### Finding the biaxial strain in the (001) plane that gives NiSi (P2_13) a chosen strain normal to the plane

In this part I wanted to find out at which biaxial strain in the (001) plane the strain normal to the plane of NiSi (P2_13) reaches 1.17 %, within 0.20 %. To answer this I ran calculations with PBE in VASP. Runs were possible only at -1.6, -0.8, +0.8 and +1.6 %, so I had to choose from these values.

For a starting point I chose +1.6 %. This gave -2.38 %. The value so far was too low. Since a crystal that is stretched in a plane usually gets thinner across it, I moved to +0.8 %, which gave -1.08 %. The straight line through the two most recent points meets the target at about -0.58 %, so I chose -0.8 % as the nearest possible setting. This gave 1.11 %. That is close enough to the target of 1.17 %, and the search ended after three runs.